The target is a mean nearest-neighbour distance of 2.005 Å ± 0.002 Å for NbBiO4 (Cmmm). The pressure is varied, and each setting is evaluated with PBEsol in VASP. The runs are restricted to the settings 0, 4, 8, 12 and 16 GPa.

The search was started at 0 GPa, where a value of 2.035 Å was obtained. Because pressure usually brings the atoms closer together, a result that is too high indicates on which side the next setting lies. 8 GPa was therefore run, giving 2.014 Å. A straight line through the last two runs reaches the target at about 11.4 GPa. The nearest available setting, 12 GPa, gave 2.004 Å. The required value of 2.005 Å is reproduced within the tolerance. No further settings were tried.

The following table collects every run described in this section, ordered as they were made.

```
pressure (GPa)  mean nearest-neighbour distance (Å)
0                                             2.035
8                                             2.014
12                                            2.004
```